Which of 11 crystals of three elements has a volume per atom of 12.103 Å³, within 0.600 Å³, is determined by calculating the volume per atom of one candidate at a time with PW91 in SIESTA.

Known values of the mean atomic mass are available for all candidates and are given in the following table.

\begin{tabular}{lrr}
\hline
candidate & structure & mean atomic mass (u) \\
\hline
CoNiSn2 & Pnnm & 88.76 \\
Ba2SO5 & C2/m & 48.34 \\
Ni2TeSe & P-3m1 & 80.99 \\
B2SbAs & P3m1 & 54.58 \\
MgSn2O5 & Cmcm & 42.71 \\
LuGaIn2 & P4/mmm & 118.58 \\
Ti3GeO8 & Pmmm & 28.69 \\
HgCdSe2 & P3m1 & 117.74 \\
SrZn2Sb2 & P-3m1 & 92.38 \\
ZrTi3O8 & Cm & 30.23 \\
TiAl4Mo & Amm2 & 41.96 \\
\hline
\end{tabular}

The selection relies on a trend seen in earlier results for crystals of three elements: a higher mean atomic mass mostly accompanies a larger volume per atom.

The first candidate is LuGaIn2, with a calculated volume per atom of 22.714 Å³.

The result is too high. The next candidate therefore has a lower mean atomic mass: B2SbAs, at 54.58 u, which gives 16.532 Å³.

With the value too high, the next choice is ZrTi3O8, whose mean atomic mass of 30.23 u is lower. The calculation gives 12.428 Å³.

This meets the target within the tolerance, and the crystal sought is thus identified.